Which strain along [11-20] under uniaxial stress gives BN (wurtzite) a minimum direct gap of 8.200 eV, within 0.020 eV? Calculations with PBEsol in VASP will tell us. The runs available to us cover 0, +1, +2 and +3 %, and nothing in between.

Starting with +3 %, the result is 7.752 eV.

Because the first run used an extreme setting and undershot, every remaining candidate lies on the same side. Next up is +2 %, and it comes out at 7.934 eV.

Put a straight line through the last two results and it crosses the target around +0.5 %. The closest setting on offer is +1 %, which gives 8.117 eV.

That went the right way but not far enough, so we go on to 0 %, which gives 8.200 eV.

Close enough to 8.200 eV, and the search ends after four runs.

All the runs just described are collected below, in the order they were carried out.

| strain (%) | minimum direct gap (eV) |
|---|---|
| 3 | 7.752 |
| 2 | 7.934 |
| 1 | 8.117 |
| 0 | 8.200 |